Among 9 crystals that contain nickel, we look for one with a maximum atomic spin moment of 1.09 μB within 0.10 μB. LAK calculations in VASP handle one candidate after the other. All structures use geometries that PBE relaxed beforehand.

Earlier calculations supply these values of the density of states near the Fermi level for the candidates:

```
candidate	structure	DOS within 0.2 eV of the Fermi level (states/eV per atom)
TaFeNiPt	P4mm	0.792
MnInNiAg	P4mm	0.462
FeNiPtMo	P4mm	0.668
FeNi2Pt	Pmmm	0.661
MnFeNiPt	Pmmm	0.450
AlNi6Ru	P4/mmm	0.466
Ni2Pd	Immm	1.165
VNi3N	Pm-3m	0.878
FeNi4Ru3	R-3m	0.857
```

For crystals that contain nickel, earlier results link a higher density of states near the Fermi level to a smaller maximum atomic spin moment in most cases, and the choice of the next candidate follows this trend.

The search begins with TaFeNiPt, which gives 3.31 μB. To bring the value down, the next candidate is Ni2Pd, with a higher density of states near the Fermi level of 1.165 states/eV per atom. It gives 0.96 μB. Too low, so we choose VNi3N, whose density of states near the Fermi level is lower at 0.878 states/eV per atom. Its result is 2.22 μB. The results so far and the search rule suggest that the wanted crystal should have a density of states near the Fermi level between 0.878 states/eV per atom and 1.165 states/eV per atom. No untried candidate falls in this range, so the search stops here. Across three runs, the closest value is 0.96 μB, for Ni2Pd.